We seek the pressure for which the calculated maximum zone-centre phonon frequency without LO shift of GeSn2C (P-4m2) equals 527 cm⁻¹ within 2 cm⁻¹. All runs use LDA in CP2K. Only the settings 0, 1.5, 3 and 6 GPa can be computed.

At 0 GPa, the starting point, the result is 491 cm⁻¹. An extreme setting was used first, and the value it produced is below the target. Because no setting lies further out, the search proceeds inward to 1.5 GPa, which gives 501 cm⁻¹. A straight line through the last two runs reaches the target at about 5.4 GPa. The nearest available setting is 6 GPa, which gives 527 cm⁻¹. This is within the tolerance, so the search ends.